The question is which biaxial strain in the (110) plane brings the minimum direct gap of GaN (zinc blende) to 2.46 eV, within 0.03 eV. Calculations with HSE06@PBE in GPAW answer it. All crystal structures come from a prior relaxation with r2SCAN. The available settings are limited to 0, +1, +2 and +3 %.

The search begins at +1 %, with a result of 2.84 eV. Since the value is too high and a single run gives no direction, the next run is at +3 %. Result: 2.45 eV. The target is 2.46 eV, and this result is within tolerance. The search ends after two runs.